### Picking a crystal by change in volume per atom from among point defects in crystals that contain carbon

Let's find a crystal among 11 point defects in crystals that contain carbon whose change in volume per atom is −1.494 %, within 0.200 %. We run VASP with PBEsol on one candidate at a time.

The table below lists the distance to the site's neighbours for each candidate, taken from earlier calculations.

```
candidate,crystal structure,defect,mean distance to neighbours (Å)
NbW2CN2,P-6m2,"O-doped, cell of 24 atoms",2.2336
Hf2CN,R-3m,12.5% Ti,2.2378
HfTiCN,P4mm,12.5% Zr,2.2453
TiTa2NbC4,Cmmm,25% B,2.2372
Ti2NbCN2,Imm2,25% P,2.3964
Ba2Ag2CS,P-6m2,"P-doped, cell of 24 atoms",2.6820
ZrSiC2,R3m,"N-doped, cell of 28 atoms",1.9699
TaCrC2,R-3m,25% Mn,2.0834
HfTiSi2C4,P3m1,"Ga-doped, cell of 32 atoms",2.0619
TiSi2C3,P6_3mc,5.56% N,1.9294
SiC,R3m,20% N,1.8718
```

Earlier results for point defects in crystals that contain carbon show that those with a larger distance to the site's neighbours mostly have a larger change in volume per atom, and we use this to guide the choice.

1. We begin with HfTiCN with 12.5% Zr. The calculation gives 0.295 %.
2. The result exceeds the target. The next choice, TaCrC2 with 25% Mn, has a smaller distance to the site's neighbours of 2.0834 Å and gives −0.481 %.
3. From the last two results, a straight line says we need a distance to the site's neighbours of roughly 1.8721 Å. Among the remaining crystals, SiC with 20% N is nearest with 1.8718 Å. Its result is −1.405 %.

This is the crystal we were looking for, so the search ends here.